# Finding the biaxial strain in the (001) plane that gives Ag2S (Cmcm) a chosen minimum direct gap

For Ag2S (Cmcm), which biaxial strain in the (001) plane gives a minimum direct gap of 0.967 eV? Within 0.006 eV is close enough. Calculations with PBEsol in GPAW will tell. Runs are only possible at -1.5, -1, -0.5 and 0 %.

The first run is at 0 %. It gives 0.926 eV.

Starting at an extreme setting gave a value that was too low. Only one direction is now open. The next run uses −1 % and returns 0.985 eV.

A linear estimate from the last two points puts the target near −0.69 %. We run at −0.5 %, the closest setting on offer, and get 0.955 eV.

Settings −1 % and −0.5 % sit next to each other. Their results lie either side of 0.967 eV. Neither falls within the tolerance. The best available is −0.5 %, at 0.955 eV. Drawing a line between the two results gives about −0.70 %.